For Ga3InO6 (R3), we look for the share of Ga replaced by Sc that gives a mean nearest-neighbour distance of 1.9541 Å, accepting a deviation of 0.0050 Å. The runs are done with the unnamed plane-wave code at the PBEsol level. For this question, only the settings 0, 33.3, 66.7 and 100 % are open to us in the runs.

At 100 %, the first calculation gives 2.0630 Å. Because the opening run was made at an extreme setting and already gave a value that is too high, the search can only move in one direction. We continue with 33.3 %, which yields 1.9761 Å. The last step went the right way but not far enough. We go further, to 0 %, and obtain 1.9549 Å. The target is reached within the tolerance after three runs, and the search is complete.